For Zn2SiGeN4 (P2_1), the share of Zn replaced by Mg giving a density of 4.702 g/cm³ within 0.080 g/cm³ is located by calculations with PET-OMat-S in UPET. Calculations are available only at the following settings: 0, 25, 50, 75 and 100 %.

The search starts at 100 %, with a result of 3.725 g/cm³.

The first run used the extreme setting at one end of the available range, and its value was already too low. Only settings on one side of it could therefore raise the value, and the next run used 75 %, which gave 4.126 g/cm³.

A straight line through the last two runs reaches the target at about 39 %. The nearest available setting is 50 %, which gives 4.532 g/cm³.

Moving further in the same direction, the next run at 25 % gives 4.942 g/cm³, since the last step was not sufficient.

Neither 25 % nor 50 % gives a result within the tolerance of the target value, although the target of 4.702 g/cm³ lies between their results and no setting lies between them. The best available result is 4.532 g/cm³, at 50 %. By linear interpolation, the target would be reached near 40 %.